Here the question is which of 13 films that contain germanium gives a minimum direct gap of 0.889 eV. A deviation of 0.070 eV is allowed. The minimum direct gap is calculated candidate by candidate, using PBE in VASP. Each candidate's mean nearest-neighbour distance comes from an earlier calculation. The table gathers these values.

```
candidate          crystal structure                    film  mean nearest-neighbour distance (Å)
Zn3Si2GeN6(10-10)               P31m                   4.7 Å                                 1.78
CuAgGeSe3(010)                    Cm                   4.1 Å                                 2.38
Si3GeO8(001)                    Immm                   9.2 Å                                 1.77
Hf2Ge3O10(001)                     –  7 Å, Hf at the surface                                 1.90
GeSnO4(110)                   I4_1md                   7.0 Å                                 1.91
SiGeO4(100)                     Cmmm                  12.3 Å                                 1.78
Ga2Ge2O7(001)                   C2/c                   4.6 Å                                 1.77
Sc2GeTe2Se2(100)                Imm2                   5.7 Å                                 2.64
GeSn2Te2Se(11-20)               P3m1                   6.5 Å                                 2.74
Ge2SiN4(010)                  P2_1/m                   6.1 Å                                 1.73
GeTe(11-20)                      R3m                  16.9 Å                                 2.81
MgGeP2(110)                    I-42d                   4.1 Å                                 2.30
In2Ge2O7(110)                   C2/m                   5.3 Å                                 1.84
```

Earlier results cover films that contain germanium. In them, the minimum direct gap is mostly smaller where the mean nearest-neighbour distance is larger. This helps decide which candidate to try.

Ge2SiN4(010) is calculated first. The result is 1.293 eV. The result is above the target. A crystal with a larger mean nearest-neighbour distance is needed. GeSnO4(110) has a mean nearest-neighbour distance of 1.91 Å, and it gives 1.679 eV. GeSnO4(110) shows the limits of the guide. Its result is further from the target. The mean nearest-neighbour distance does not explain everything. The search goes on. We need a lower value, so we choose CuAgGeSe3(010) with its larger mean nearest-neighbour distance of 2.38 Å. It gives 0.931 eV. This is the crystal we were looking for.